Searching crystals of space group Pmm2 for a wanted maximum zone-centre phonon frequency without LO shift

I am searching 11 crystals of space group Pmm2 for a maximum zone-centre phonon frequency without LO shift of 1089.0 cm⁻¹, within 30.0 cm⁻¹, calculating one candidate at a time with GFN1-xTB in tblite.

The volume per atom for every candidate is known from previous runs. Here they are:

```
candidate   volume per atom (Å³)
Al8As7P                   21.608
Ga5SbAs6                  24.856
VW2MoS8                   16.683
Al3Ga3AsP5                22.028
AlB3As2P2                 17.431
NbW2MoS8                  16.990
Al5InAs4P2                22.234
TaW3S8                    16.842
B8AsPN6                   10.132
W2SeS3                    17.457
TaW2MoS8                  16.977
```

Previous results for crystals of space group Pmm2 link a larger volume per atom with a lower maximum zone-centre phonon frequency without LO shift in most cases, and I choose the next candidate with that in mind. Starting with NbW2MoS8, I get a maximum zone-centre phonon frequency without LO shift of 428.2 cm⁻¹. That falls short, so I went to a smaller volume per atom with B8AsPN6 (10.132 Å³): 1635.5 cm⁻¹. Too high. I moved to VW2MoS8, whose volume per atom is larger (16.683 Å³), and got 434.8 cm⁻¹. The search turns up nothing further. What I have so far, together with the rule behind the search, places the wanted volume per atom between 10.132 Å³ and 16.683 Å³. I have no untried candidate in that range. My closest result remains 1635.5 cm⁻¹, for B8AsPN6.